The strain along [1-100] under uniaxial stress at which TaWSe4 (P-3m1) attains a given uniaxial stress

For TaWSe4 (P-3m1), the aim is a uniaxial stress of 1.490 GPa, within 0.300 GPa, by adjusting the strain along [1-100] under uniaxial stress. Each run is calculated with PBE+D3(BJ) in VASP. Calculations are available only at -1.6, -0.8, +0.8 and +1.6 %.

The initial run at -0.8 % yields -1.314 GPa. The value so far is too low. Since more stretching needs more tensile stress, the next setting is +0.8 %, which gives 1.286 GPa. The search thus ends after two runs, the target of 1.490 GPa being met within the tolerance.